We want to find the biaxial strain in the (001) plane at which RuGe (P2_13) has a strain normal to the plane of 3.756 %, within 0.400 %. To find it, we use calculations with PBEsol, carried out in VASP 6.6.1. Calculations are available only at the following settings: -3, -1.5, +1.5 and +3 %.

At -1.5 %, the first calculation gives 1.866 %. The value so far is too low. Since a crystal that is stretched in a plane usually gets thinner across it, the next setting should lie on the side this indicates, so we try -3 %. It gives 4.006 %. The search therefore ends after two runs, since the result is within the tolerance.